Which of 12 crystals that contain palladium comes to a density of states near the Fermi level of 0.38 states/eV per atom, within 0.02 states/eV per atom, was determined through successive optB88-vdW calculations in CP2K 2026.2, one candidate per run. For each candidate, the mean nearest-neighbour distance had already been calculated. These values are as follows.

```json
[
  {"candidate": "TaPd2", "structure": "Immm", "mean nearest-neighbour distance (Å)": 2.79},
  {"candidate": "LaPd2Ge2", "structure": "I4/mmm", "mean nearest-neighbour distance (Å)": 2.72},
  {"candidate": "PdMoTe4", "structure": "P2/m", "mean nearest-neighbour distance (Å)": 2.75},
  {"candidate": "Li2GaPd", "structure": "F-43m", "mean nearest-neighbour distance (Å)": 2.65},
  {"candidate": "Pd2SiGe", "structure": "Pmma", "mean nearest-neighbour distance (Å)": 2.56},
  {"candidate": "PdPtTeS", "structure": "R3m", "mean nearest-neighbour distance (Å)": 2.52},
  {"candidate": "Zr2Pd", "structure": "I4/mmm", "mean nearest-neighbour distance (Å)": 2.91},
  {"candidate": "NbPd2", "structure": "Immm", "mean nearest-neighbour distance (Å)": 2.81},
  {"candidate": "Nb2PdS6", "structure": "C2/m", "mean nearest-neighbour distance (Å)": 2.43},
  {"candidate": "PdIrGe2", "structure": "Pmc2_1", "mean nearest-neighbour distance (Å)": 2.50},
  {"candidate": "Zn2NiPd", "structure": "Pmmm", "mean nearest-neighbour distance (Å)": 2.58},
  {"candidate": "ScPd3", "structure": "Cu3Au type", "mean nearest-neighbour distance (Å)": 2.83}
]
```

Among crystals that contain palladium, a larger mean nearest-neighbour distance has in earlier results mostly gone with a higher density of states near the Fermi level, which served as a guide in choosing the next candidate.

1. For Zr2Pd, the first crystal calculated, the density of states near the Fermi level is 0.72 states/eV per atom.
2. This is too high, so a crystal with a smaller mean nearest-neighbour distance is taken next: Li2GaPd, with a mean nearest-neighbour distance of 2.65 Å. It gives 0.37 states/eV per atom.

This crystal is therefore the one that was sought, and the search ended there.